Calculations with r2SCAN in VASP 6.6.1 are used to find out at which biaxial strain in the (11-20) plane the density of Ga2In3As5 (R3m) equals 5.32 g/cm³, within 0.01 g/cm³. Only the following settings are available for runs: -0.8, 0, +0.8 and +1.6 %.

The run at 0 % comes first and gives 5.44 g/cm³. Here stretching a crystal usually lowers its density. With the value so far too high, that places the next run at +1.6 %, and the result there is 5.32 g/cm³. Since this is within the tolerance, the search is finished after two runs.